**Controlling the lattice parameter a of ScAuGe (P6_3mc) with the pressure**

We want to find the pressure at which the lattice parameter a of ScAuGe (P6_3mc) reaches 4.25 Å, within 0.01 Å. To answer this, we run TPSS calculations in VASP 6.6.1. Only the following settings can be computed: 0, 5, 10 and 15 GPa.

Our starting point is 0 GPa. There the result is 4.36 Å. We know that pressure usually shortens the lattice parameters. With the current value too high, this points to 10 GPa as the next setting, and the run there gives 4.27 Å. The last step went the right way but not far enough, so we go further, to 15 GPa. This gives 4.24 Å. That lies close enough to the target of 4.25 Å, and the search is complete after three runs.